## Exercise: setting the volume per atom of Ga2InP3 (P3m1) by changing the biaxial strain in the (11-20) plane

Using PET-OMAD-S in UPET, we search for the biaxial strain in the (11-20) plane at which the volume per atom of Ga2InP3 (P3m1) equals 21.517 Å³ within 0.050 Å³. The settings you can choose from are -3.6, -2.4, -1.2 and 0 %, and nothing in between can be run.

The first run, at -2.4 %, gives 21.192 Å³. The current value is too low. We know that stretching a crystal usually gives it more volume. That points to 0 % as the next setting, and it gives 21.856 Å³. From a straight line through the last two points, the target should lie near -1.2 %. The closest setting we can use is -1.2 %, and there the result is 21.517 Å³. We are within the tolerance now, so the search stops here after three runs.

Here are all of these runs together, in the order we carried them out.

```
strain (%),volume per atom (Å³)
-2.4,21.192
0,21.856
-1.2,21.517
```